The density of Zn2AlInO5 (P6_3/mmc) is to be brought to 5.44 g/cm³, within 0.01 g/cm³. The required biaxial strain in the (0001) plane is found by runs with MACE-MPA-0, done in MACE. Available settings: -1, 0, +1 and +2 %. No other settings can be run.

At 0 %, a first value of 5.48 g/cm³ is obtained. The present value is too high. The side to search is set by a known relation: stretching a crystal usually lowers its density. Accordingly +1 % is used. It yields 5.42 g/cm³. Between 0 % and +1 %, no further settings are available. The target of 5.44 g/cm³ falls between their results, but neither is within the tolerance. The closer value, 5.42 g/cm³, is given by +1 %. By a straight line between the two results, the target would be reached at about +0.7 %.